Tuning the lattice parameter a of TaNbC2 (P-6m2) by share of Nb replaced by W

Runs with r2SCAN in GPAW search for the share of Nb replaced by W that brings the lattice parameter a of TaNbC2 (P-6m2) to 2.974 Å, within 0.004 Å. Runs are possible only at 0, 33.3, 66.7 and 100 %.

Starting at 33.3 % yields 3.023 Å. Above target. A second run at 100 % is needed to see the direction, and it gives 2.972 Å.

Here the search ends, since the result is within the tolerance. For exactly 2.974 Å, interpolation between runs gives about 97.4 %.